The aim is to find the strain along [0001] under uniaxial stress at which the volume per atom of InSb (wurtzite) comes to 35.098 Å³, within 0.050 Å³. Calculations with SCAN in VASP are used for this. The available settings are limited to -2.4, -1.2, 0, +1.2 and +2.4 %, and no runs can be made at other values.

The initial run at +1.2 % gives a value of 34.958 Å³.

The value obtained is too low. Physically, stretching a crystal usually gives it more volume. The search accordingly proceeds to +2.4 %, with a result of 35.209 Å³. Result: no setting found. The target (35.098 Å³) lies between the values from +1.2 % and +2.4 %, two neighbouring settings, and both miss the tolerance. The closest value is 35.209 Å³, from +2.4 %. A linear estimate between them gives about +1.9 %.